# Crystals that contain scandium screened for formation energy

Among 9 crystals that contain scandium, the target is a formation energy of -0.70 eV/atom to within 0.02 eV/atom. Calculations use rVV10 in VASP and treat one candidate at a time. The table below lists the mean nearest-neighbour distance of every candidate, taken from earlier calculations.

```
candidate   structure  mean nearest-neighbour distance (Å)
ScAuO2         P4/mmm                                2.204
ScGaGe2S5        P3m1                                2.583
LuMg6Sc         P-6m2                                3.164
ScGe2SbS5        P3m1                                2.659
ScGeSb3S7        P3m1                                2.683
ScGaGe2Te5       P3m1                                2.874
Sc2Ge2Se5       P-3m1                                2.760
ScGaGe2Se5       P3m1                                2.711
ScSbSe3           R3m                                2.762
```

For crystals that contain scandium, earlier results indicate that the formation energy is mostly higher where the mean nearest-neighbour distance is larger. The choice of candidates follows this trend.

First, ScGaGe2Se5 is calculated. Its formation energy is -0.67 eV/atom. Since the value is above the target, the next candidate has a smaller mean nearest-neighbour distance: ScGeSb3S7 at 2.683 Å, giving -0.70 eV/atom. This is the crystal the search was looking for.